Using the unnamed code at the PBEsol level, we search for the uniaxial strain along z that brings the pressure of TiO2 (rutile) to 7.1 GPa within 0.4 GPa. Runs are available at -3, -2.4, -1.8, -1.2 and -0.6 % and at no intermediate values.

We start at -1.2 % and obtain 3.4 GPa.

At this stage the result is too low. It is known that stretching a crystal lowers the pressure in it. The search therefore moves to -2.4 %, which yields 7.0 GPa. The result agrees with the target of 7.1 GPa within the tolerance, and the search is complete.